**Choice of pressure for a target lattice parameter c in Al2Ru (I4/mmm)**

The task in this entry is to find the pressure at which the lattice parameter c of Al2Ru (I4/mmm) comes to 8.1733 Å, with a tolerance of 0.0100 Å. I use PBE in CP2K. For this question I am restricted to runs at 0, 5, 10, 15 and 20 GPa.

The first run, at 0 GPa, gives 8.4487 Å. The value so far is too high. Since pressure usually shortens the lattice parameters, I move to 10 GPa, which gives 8.2975 Å. A linear estimate from the last two runs puts the target near 18.2 GPa. I run at 20 GPa, the closest available setting, and get 8.1793 Å. The result falls inside the tolerance, and I stop the search at this point.